The task was to find the share of In replaced by Sc that brought the bulk modulus of InCuO2 (R-3m) to 145 GPa, within 1 GPa. Calculations were done with r2SCAN in the unnamed code. The available runs covered 0, 33.3, 66.7 and 100 % and no other settings.

A first run at 33.3 % gave 142 GPa. As the value was too low and the direction unclear, we made a second run at 0 %. The result was 140 GPa. The last step went the wrong way, so the next run was at 66.7 %, on the other side. It gave 145 GPa. This met the target of 145 GPa within the tolerance after three runs in total.